To find the share of Ga replaced by In at which Ga6Sb5As (Cm) attains a maximum zone-centre vibration frequency of 200.1 cm⁻¹, within 3.0 cm⁻¹, we performed a series of PET-OMat-S calculations with UPET. Since runs are possible only at 16.7, 50, 83.3 and 100 %, the answer is restricted to these values.

At 50 %, the initial run gives 208.8 cm⁻¹. The result lies above the target. Because one run alone does not indicate the direction of change, we carried out a second calculation at 83.3 %, which yields 193.5 cm⁻¹. No available setting reached the target of 200.1 cm⁻¹ within the tolerance. Although it lies between the results for the adjacent settings 50 % and 83.3 %, both miss it, with 83.3 % coming closest at 193.5 cm⁻¹. A straight line between the two results would reach the target at about 69 %.